Determination of the biaxial strain in the (0001) plane that gives Si3Ge3N8 (P-6) the required band gap

The biaxial strain in the (0001) plane is varied until the band gap of Si3Ge3N8 (P-6) equals 3.362 eV to within 0.020 eV. Each run is a calculation with PBEsol in VASP. Calculations are available only at the following settings: -1.6, -0.8, 0, +0.8 and +1.6 %.

The search begins at 0 %, where the result is 3.186 eV. The result lies below the target. To establish which way the value moves, a further run is made at +1.6 %. It yields 2.822 eV. A linear estimate based on the last two results places the target near -0.77 %. The run is made at the closest available setting, -0.8 %, and yields 3.318 eV. Moving in the same direction as before, the next run is made at -1.6 %. It gives 3.365 eV. The result matches the target within the tolerance, and the workflow stops after four runs.

A complete record of the runs described above, in the order of execution, is given below.

| strain (%) | band gap (eV) |
|---|---|
| 0 | 3.186 |
| 1.6 | 2.822 |
| -0.8 | 3.318 |
| -1.6 | 3.365 |